# The volume per atom of Li2S (antifluorite) as the share of Li replaced by Na is varied

Using LDA in SIESTA 5.4.2, we searched for the share of Li replaced by Na at which Li2S (antifluorite) has a volume per atom of 21.9 Å³, within 0.3 Å³. Only 0, 25, 50, 87.5 and 100 % are available as settings for the runs.

A first calculation at 50 % yields 18.8 Å³. Since the result is too low, we tried 87.5 % to see the trend. It gives 21.2 Å³. From a straight line through the last two results, the target lies at about 98 %. At 100 %, the closest setting, the value is 22.0 Å³. This is within the tolerance, and the search ends.